# Shear modulus as a criterion for choosing among crystals with the zinc-blende structure

This entry searches 13 crystals with the zinc-blende structure for a shear modulus of 160.6 GPa, allowing a deviation of 3.0 GPa. Each candidate is calculated separately with MACE-MPA-0 in MACE.

Previous calculations have established the mean nearest-neighbour distance of all candidates. The values are collected in the table that follows.

```
candidate  mean nearest-neighbour distance (Å)
CuO                                     1.9604
SnC                                     2.1854
GaN                                     1.9649
BAs                                     2.0811
GaP                                     2.3848
TiC                                     2.0404
CdTe                                    2.8811
SiC                                     1.8994
ZnS                                     2.3589
TaC                                     2.0777
GaAs                                    2.4851
CdO                                     2.2302
GaSb                                    2.6860
```

Within crystals with the zinc-blende structure, earlier calculations show that a lower shear modulus mostly accompanies a larger mean nearest-neighbour distance. Candidates are chosen with this in mind.

The first calculation concerns GaSb, and the result is 25.3 GPa.

This is too low, so a crystal with a smaller mean nearest-neighbour distance is taken next: SiC, whose mean nearest-neighbour distance is 1.8994 Å. It gives 159.0 GPa.

Its value lies within the tolerance, and this crystal is accordingly the one that was sought. The search required two runs.